Selecting from crystals of space group R3 by longitudinal speed of sound

Problem: find one of 13 crystals of space group R3 with a longitudinal speed of sound of 6.98 km/s, allowing 0.10 km/s. Calculations use PET-OMAD-S in UPET 0.3.1, one candidate at a time.

The table lists the mean nearest-neighbour distance of every candidate, taken from earlier calculations.

```
candidate      mean nearest-neighbour distance (Å)
Sr3Ga3Si2GeH3                                 2.10
Sr3Ga3SiGe2H3                                 2.11
Ga7Sb3AsP3                                    2.43
Co3PdSi4                                      2.32
AlGa2InS6                                     2.40
AlGa7As6N2                                    2.14
Li7TaO6                                       1.92
Si3Ge3N8                                      1.77
Sn3TeSe3S2                                    2.66
Si3Sn3N8                                      1.81
CuAuSn2                                       2.64
Ru4Si3Sn                                      2.43
AlGa7Sb2As6                                   2.47
```

Among crystals of space group R3, a larger mean nearest-neighbour distance mostly goes with a lower longitudinal speed of sound, according to earlier results. The search uses this rule.

1. For Sn3TeSe3S2, the first candidate, the calculation gives 2.88 km/s.
2. The result is below target, so a smaller mean nearest-neighbour distance is called for. Si3Sn3N8 has 1.81 Å and comes out at 7.04 km/s.

This crystal is the one sought, and the search ends.